Setting the volume per atom of La4BiSb3 (Pm-3m) by adjustment of strain along [001] under uniaxial stress

The task is to determine the strain along [001] under uniaxial stress at which the volume per atom of La4BiSb3 (Pm-3m) reaches 33.72 Å³, within 0.03 Å³. This is addressed by calculations with PBE+D3(BJ) in CP2K 2026.2. Calculations are available only at the following settings: -2.25, -1.5, -0.75 and 0 %.

The first run, at 0 %, gives 34.34 Å³. With the result too high, the next setting is chosen on the side indicated by physics: stretching a crystal usually gives it more volume. The run at -1.5 % returns 33.94 Å³. The linear estimate based on the last two runs is approximately -2.32 %. The closest setting that can be used is -2.25 %, and it yields 33.72 Å³. The result is close enough to the target, and the search stops after three runs.